This search asks which pressure gives GeO2 (rutile) a band gap of 2.012 eV, to within 0.030 eV. Each step is a PBEsol calculation in VASP. Only the settings 0, 3, 6, 9 and 12 GPa are available for calculation.

A first calculation at 3 GPa yields 1.714 eV.

The value falls short, but a single point gives no direction. A second run at 9 GPa yields 2.009 eV. That is within the tolerance, so the search stops here.